Runs with PBEsol+D3(BJ) in GPAW are used to find a crystal with an effective hole mass of 1.39 mₑ, within 0.03 mₑ. There are 11 crystals of three elements to choose from, and they are calculated one at a time. A prior relaxation with PBE+D3(BJ) provided the structures for these calculations. For each candidate, the band gap is already known from previous calculations. The table collects these values.

```
candidate         band gap (eV)
CdHg3Cl8 (P-42m)            1.7
Sn2SeS3 (Cm)                0.9
Al4Se3S (Pm)                1.1
Sn2SeS3 (P3m1)              0.5
CdHg3I8 (P-42m)             1.2
In2SeS (P6_3mc)             0.5
Sn4SeS7 (P3m1)              0.5
Sb3AsO6 (P2_1)              2.9
In3Se2S (Cm)                0.3
Sn3SeS5 (Cm)                1.0
Ga3Se2S (Cm)                0.9
```

For crystals of three elements, earlier results link band gap and effective hole mass. A higher value of one mostly comes with a higher value of the other. The choice of candidates follows this.

The first run is for CdHg3I8. It gives 0.53 mₑ. The value is below the target. The next candidate should have a larger band gap. Sb3AsO6 has 2.9 eV, and it gives 1.39 mₑ. This is within the tolerance. This crystal is the one sought.